Which of these 8 crystals that contain niobium reaches a Young's modulus of 397 GPa, to within 7 GPa? Candidates were calculated one by one, PET-OMAD-S in UPET 0.3.1.

For reference, here is the mean nearest-neighbour distance of every candidate, taken from earlier calculations:

| candidate | mean nearest-neighbour distance (Å) |
|---|---|
| ScNbTe2 (P-3m1) | 2.83 |
| NbV4Si3 (I4/mcm) | 2.44 |
| Ti3NbC4 (Pm-3m) | 2.17 |
| NbVC2 (Imma) | 2.13 |
| TaNbVC3 (I4mm) | 2.12 |
| Zr2HfNb2N5 (R3m) | 2.22 |
| LiNbO2 (P6_3/mmc) | 2.11 |
| TiNbGe4 (F222) | 2.62 |

Earlier results for crystals that contain niobium show that those with a larger mean nearest-neighbour distance mostly have a lower Young's modulus. That guides the choice here.

Starting with NbV4Si3, the Young's modulus comes out as 260 GPa. The result is too low. TaNbVC3, whose mean nearest-neighbour distance is 2.12 Å and so smaller, gives 413 GPa. That is above target. Next is NbVC2, with a larger mean nearest-neighbour distance of 2.13 Å. Result: 394 GPa. This crystal meets the target within the tolerance. Total: three runs.